The question here is which of 13 crystals of three elements has a minimum direct gap of 1.578 eV, within 0.080 eV. We calculate the minimum direct gap for one candidate at a time with PW91 in SIESTA. For each candidate the mean atomic mass is already available:

```
candidate  structure  mean atomic mass (u)
Al2GaP3         P3m1                 36.10
Ti2N2O        Cmc2_1                 27.95
NaCuO         I4/mmm                 34.18
InBN2            R3m                 38.41
YGaN2           R-3m                 46.66
MgZnO2         P-4m2                 30.42
YScO3            R3c                 36.37
Sc5In2N7       I-4m2                 39.46
Cd4HgS5          R3m                 81.05
AlInO3          R-3c                 37.96
NaNbO3          Amm2                 32.78
AlInO3           R3m                 37.96
ZnSiO3          C2/m                 28.29
```

Among crystals of three elements, a higher mean atomic mass has mostly gone together with a smaller minimum direct gap in earlier results, which helps guide the choice here.

First up is YScO3, with a minimum direct gap of 4.550 eV. To bring the value down, we choose a crystal with a higher mean atomic mass, namely Cd4HgS5 (81.05 u). The result is 0.656 eV. The result is below the target, so we move to a lower mean atomic mass and try YGaN2, at 46.66 u. It gives 1.592 eV. The result falls inside the tolerance, so this crystal is the one we were after.